Which biaxial strain in the (001) plane gives Fe6SiGe (P4/mmm) a volume per atom of 11.745 Å³, within 0.009 Å³, is determined here by calculations with PBE in VASP 6.6.1. Runs could be performed at -2, -1, 0, +1 and +2 % and at no other settings.

The first run, at 0 %, gives 11.703 Å³.

Here the value was too low, and stretching a crystal usually gives it more volume. The next setting chosen on that basis was +1 %, giving 11.749 Å³.

Since this is within the tolerance of the target value, the search was complete after two runs.